We look for the pressure that brings the minimum direct gap of CuBSe2 (I-42d) to 1.246 eV. A deviation of 0.010 eV is allowed. The method is PBEsol, in GPAW 26.7.0. The choice of setting is limited to 0, 3, 6 and 12 GPa.

First run: 0 GPa. Result: 1.359 eV.

The first run sat at an end of the range. Its value was too high. So only the settings on one side are left. We try 3 GPa next and get 1.298 eV.

A straight line through the last two runs reaches the target at about 5.6 GPa. The nearest available setting is 6 GPa. It gives 1.240 eV.

This is within the tolerance. The search ends.